A search over films with (11-20) faces that contain antimony for a given electron affinity

We search 13 films with (11-20) faces that contain antimony for one whose electron affinity equals 3.718 eV within 0.030 eV. Each candidate requires a calculation with PBE, carried out in SIESTA. Before the present calculations, all structures were relaxed with PBEsol. Values of the band gap from earlier calculations are available for all candidates and are listed below.

| candidate | crystal structure | film | band gap (eV) |
|---|---|---|---|
| GaInSb2(11-20) | R3m | 8.9 Å | 0.8 |
| GaIn2Sb3(11-20) | P3m1 | 9.0 Å | 0.8 |
| GaAlSb2(11-20) | R3m | 8.7 Å | 0.7 |
| AlIn2Sb2As(11-20) | P3m1 | 8.8 Å | 0.9 |
| Al2Ga2InSb5(11-20) | R3m | 4.4 Å | 1.3 |
| Al2SbP(11-20) | R3m | 8.2 Å | 0.9 |
| AlGa4Sb5(11-20) | R3m | 4.3 Å | 1.2 |
| AlGa2Sb2P(11-20) | P3m1 | 4.2 Å | 1.5 |
| AlGa2SbP2(11-20) | – | 8 Å, Sb at the surface | 0.9 |
| In3Sb2As(11-20) | P3m1 | 4.5 Å | 1.3 |
| In3SbAsP(11-20) | P3m1 | 4.3 Å | 1.6 |
| AlGaSbAs(11-20) | – | 8 Å, Sb at the surface | 0.5 |
| GaSb(11-20) | wurtzite | 6.5 Å | 0.5 |

The choice is guided by earlier results for films with (11-20) faces that contain antimony, which show that those with a larger band gap mostly have a smaller electron affinity.

1. Starting with Al2Ga2InSb5(11-20), the electron affinity is found to be 3.486 eV.
2. This is too low, so a crystal with a smaller band gap is chosen next: AlIn2Sb2As(11-20), with a band gap of 0.9 eV. It gives 3.733 eV.

The result falls within the tolerance, and the search among the crystals stops here after two runs.